Which of the 13 crystals of two elements has a density of 8.2 g/cm³, to within 0.2 g/cm³? The density is calculated for one candidate at a time with LAK in VASP. Below, the candidates are listed together with their mean atomic mass, which is known beforehand.

\begin{tabular}{lr}
\hline
candidate & mean atomic mass (u) \\
\hline
LaH3 (Fm-3m) & 35.48 \\
TiSe (zinc blende) & 63.42 \\
GaN (wurtzite) & 41.87 \\
BN (zinc blende) & 12.41 \\
Ti3In (Fm-3m) & 64.61 \\
MgSi (Cmcm) & 26.20 \\
PbSe (rock salt) & 143.09 \\
GaP (wurtzite) & 50.35 \\
HoBi (CsCl type) & 186.95 \\
TlSn (P4/mmm) & 161.54 \\
PbTe (rock salt) & 167.40 \\
EuS (rock salt) & 92.01 \\
HfOs (CsCl type) & 184.36 \\
\hline
\end{tabular}

Among crystals of two elements, a higher mean atomic mass has mostly gone with a higher density in earlier results. The search uses this to decide which candidate to try.

For the first candidate, MgSi, the result is 2.6 g/cm³.

As the value falls short of the target, a crystal with a higher mean atomic mass is chosen next. This is PbSe, at 143.09 u, and the result is 7.5 g/cm³.

The last two results, joined by a straight line, indicate a mean atomic mass of around 159.79 u. The closest candidate still available is TlSn (161.54 u). Its result is 8.1 g/cm³.

This is the crystal the search was looking for, so it ends here.